# Adjusting biaxial strain in the (110) plane to reach a set volume per atom for Ga2InP3 (I-4m2)

Aim: find the biaxial strain in the (110) plane at which Ga2InP3 (I-4m2) has a volume per atom of 22.82 Å³, within 0.03 Å³. Calculations with PET-OMat-S in UPET. Only the following settings are open for runs: 0, +0.75, +1.5 and +2.25 %.

Starting at 0 %, the result is 22.64 Å³. Current value: too low. Since stretching a crystal usually gives it more volume, the next setting is +1.5 %. Result: 22.99 Å³.

The last two runs, joined by a straight line, put the target near +0.77 %. At +0.75 %, the nearest setting, the result is 22.82 Å³. That meets the target 22.82 Å³ within tolerance. Search stopped after three runs.